Setting the maximum atomic spin moment of MnMoGe2 (P2_1) by biaxial strain in the (001) plane

For MnMoGe2 (P2_1), the biaxial strain in the (001) plane is varied until the maximum atomic spin moment equals 2.69 μB within 0.01 μB. Each run is a PBE calculation in VASP 6.6.1. The set of permitted settings is -2, -1, 0, +1 and +2 %. Runs outside this set are not possible.

Starting at 0 %, the calculation gives 2.63 μB.
Since the result falls short of the target and a single point gives no direction, a probe at +1 % follows. It returns 2.69 μB.
The result meets the target of 2.69 μB within tolerance. The search ends after two runs.